A band gap of 1.22 eV, within 0.02 eV, was sought for Ga2In2Se3S (P3m1) by varying the biaxial strain in the (0001) plane. All runs were performed with HSE06@PBE in GPAW 26.7.0. Prior to these calculations, the structures were relaxed with PBE+D3(BJ). No settings other than -1.5, -1, -0.5 and 0 % can be used in the calculations.

The calculation at 0 %, the first of the series, gave 1.09 eV. With the first run placed at the end of the range and its value found to be too low, the settings on one side were excluded. The calculation at −1 % followed and gave 1.33 eV. A straight line through the last two runs reaches the target at about −0.54 %. The nearest available setting, −0.5 %, gave 1.22 eV. This lies within the tolerance, and the search was ended after three runs.